## The Debye temperature of crystals that contain vanadium and selection of a candidate with the target value

Which of 9 crystals that contain vanadium has a Debye temperature of 221.8 K, within 10.0 K, was determined by calculating the Debye temperature of the candidates one by one with PBEsol in the unnamed code.

Below, the volume per atom known from earlier calculations is tabulated for each of the candidates.

<table>
<tr><th>candidate</th><th>structure</th><th>volume per atom (Å³)</th></tr>
<tr><td>VMoSi2Ge2</td><td>Aem2</td><td>13.7</td></tr>
<tr><td>V3Pd2</td><td>I4/mmm</td><td>13.6</td></tr>
<tr><td>HfVWC3</td><td>P3m1</td><td>10.3</td></tr>
<tr><td>VAu3</td><td>P4/mmm</td><td>16.1</td></tr>
<tr><td>V3Rh5</td><td>Amm2</td><td>13.2</td></tr>
<tr><td>Ti2Ta2VN5</td><td>P-6m2</td><td>9.8</td></tr>
<tr><td>Ta3V2N5</td><td>P-6m2</td><td>9.8</td></tr>
<tr><td>V5Ru</td><td>Cmmm</td><td>12.9</td></tr>
<tr><td>Mg2VO3</td><td>C2/m</td><td>9.3</td></tr>
</table>

Candidates were selected with the help of earlier results for crystals that contain vanadium, which show that a larger volume per atom mostly coincides with a lower Debye temperature.

Initially, Ta3V2N5 was calculated, and its Debye temperature was found to be 703.7 K. Since the value exceeded the target, VMoSi2Ge2, with a larger volume per atom of 13.7 Å³, was calculated next, yielding 620.7 K. The value being above the target, the next candidate was VAu3, which has a larger volume per atom (16.1 Å³). It gave 217.2 K. Agreement within the tolerance was thereby obtained, and the search among the crystals was ended after three runs.